For InSb (zinc blende), we need the biaxial strain in the plane normal to [001] at which its volume per atom comes to 35.13 Å³ within 0.02 Å³. We find it with r2SCAN runs in the unnamed plane-wave code. Any run has to use one of -0.78, -0.27, 0, +0.38, +0.54 and +0.57 %.

At -0.78 %, the first result is 34.96 Å³. So far the result is too low. Given that stretching a crystal usually gives it more volume, 0 % is the natural next step, and it gives 35.22 Å³. A straight line through the last two runs reaches the target at about -0.270 %. The nearest available setting is -0.27 %, which gives 35.13 Å³. This lies within the tolerance of the target, so the search ends after three runs.